This search covers 11 crystals that contain tellurium. The target is a density of 6.943 g/cm³, within 0.100 g/cm³. PBEsol calculations in VASP are run for one candidate at a time.

The known mean atomic mass of each candidate is given in the following table.

| candidate | mean atomic mass (u) |
|---|---|
| BeTe (P6_3/mmc) | 68.3 |
| NbTe (WC type) | 110.3 |
| GeSb2Te4 (R3m) | 118.1 |
| EuCuTeF (P4/nmm) | 90.5 |
| ZnCdTe2 (R3m) | 108.2 |
| CdSnTe2 (R-3m) | 121.6 |
| NaScTe2 (P4/mmm) | 80.8 |
| TiTe (R-3m) | 87.7 |
| MgCd3Te4 (Amm2) | 109.0 |
| BeTe (wurtzite) | 68.3 |
| BiTe (rock salt) | 168.3 |

Among crystals that contain tellurium, a higher mean atomic mass mostly goes with a higher density. The search uses this rule to choose the next candidate.

1. Candidate one is BeTe (P6_3/mmc). Its calculated density is 4.550 g/cm³.
2. Too low, so we move to a higher mean atomic mass. The candidate is GeSb2Te4, at 118.1 u. The calculation yields 6.558 g/cm³.
3. From a linear estimate through the last two points, the target lies at a mean atomic mass of about 127.6 u. CdSnTe2, at 121.6 u, comes closest and returns 6.959 g/cm³.

This is the crystal that was looked for. No further candidates need to be checked.